The task is to determine the biaxial strain in the (001) plane that brings the density of CoPdPt2Si2Ge2 (I4mm) to 11.116 g/cm³ ± 0.010 g/cm³, by calculations with PBEsol in VASP. Calculations are available only at 0, +0.5, +1 and +1.5 %.

At +1 %, the starting point, the result is 10.981 g/cm³. The value so far is too low. Since stretching a crystal usually lowers its density, the next setting is +0.5 %. It gives 11.051 g/cm³. By a linear estimate from the two most recent runs, the target lies at about +0.04 %. At 0 %, the nearest available setting, the result is 11.119 g/cm³. The target was 11.116 g/cm³. This result is within the tolerance, so no further run is needed.